Here the goal is a minimum direct gap of 1.25 eV for Cd4As2S (P3m1), within 0.07 eV, and the setting to vary is thickness of a film with (11-20) faces. All runs use PBE in SIESTA. Structures came from an earlier relaxation with PBEsol. Runs were only possible at 4.4, 6.7, 8.9 and 11.1 Å, so the answer is limited to those points.

A first run at 8.9 Å yields 1.01 eV.

To see which way to go from a value that is too low, a second run at 6.7 Å is needed. It gives 1.22 eV.

That is within tolerance of the target, so the search stops here.